The search runs over 9 crystals that contain titanium. The target formation energy is -1.9119 eV/atom, within 0.0600 eV/atom. One candidate at a time gets a PBEsol calculation in Quantum ESPRESSO. We do know the mean atomic mass of every candidate. The table lists it:

```
candidate           mean atomic mass (u)
ZrTi3N4 (Imma)                     36.36
Ti2CdSnO6 (R3)                     42.28
TiNb3C2N2 (R3m)                    47.33
CdTiO3 (R-3)                       41.65
Ti3Ta2CuPt4 (P4mm)                134.94
TiNb2VSe8 (C2/m)                   76.37
TiMo5N6 (C2/m)                     50.97
Zr2Ti2CN3 (R3m)                    41.53
Ti2Nb3N5 (I4/mmm)                  44.45
```

Earlier results for crystals that contain titanium show a trend. Those with a higher mean atomic mass mostly have a higher formation energy. We use this to guide the choice.

1. Take Ti2Nb3N5 first. It gives -1.5158 eV/atom.
2. Too high. We move to ZrTi3N4, whose mean atomic mass is lower at 36.36 u. That gives -1.9027 eV/atom.

That is close enough to the target. This crystal is the one, and it took two runs to find.